This search looks for the biaxial strain in the (001) plane at which Bi5SbTe5Se4 (Cm) reaches an in-plane stress of 0.74 GPa, within 0.20 GPa. I ran the calculations with PBE+D3(BJ) in VASP. The available settings are limited to -2.4, -1.2, +1.2 and +2.4 %, and I have no runs at any other value.

At −1.2 %, the first result was −0.88 GPa. So far the result is too low. It is known that more stretching needs more tensile stress. On that basis I continued with +2.4 %, which gave 1.56 GPa.

From a straight line through the last two runs I expected the target near +1.2 %. The run at +1.2 %, the nearest setting, gave 0.81 GPa. The result lies within the tolerance of the target, so no further runs are needed.